This study searches 12 crystals of space group P3m1 for a density of 4.0 g/cm³ within 0.1 g/cm³. Each candidate is evaluated in turn with PET-OMat-S as implemented in UPET.

For each candidate, the mean atomic mass is available in advance and is shown below.

| candidate | mean atomic mass (u) |
|---|---|
| Al3PN2 | 23.3 |
| ZrSi4C5 | 26.4 |
| Ge7Pb | 89.5 |
| MgCdAsCl | 61.8 |
| Al5GaAs3N3 | 39.3 |
| Mg3Cd4HgSe4S4 | 73.0 |
| Ga3InP4 | 56.0 |
| Mg2Cd4Te3S3 | 81.4 |
| Al3CuAg | 50.5 |
| GaBSb2 | 81.0 |
| SrGaSiH | 46.6 |
| ZrHf2SiC2 | 83.4 |

Previous results for crystals of space group P3m1 reveal a positive correlation: those with a higher mean atomic mass mostly exhibit a higher density. This informs the order of evaluation.

The search starts with Al3PN2, yielding 2.9 g/cm³. The result is below the target, so Al5GaAs3N3, with a higher mean atomic mass of 39.3 u, is calculated next and gives 4.0 g/cm³. This crystal therefore meets the criterion of 4.0 g/cm³, and the search concludes after two runs.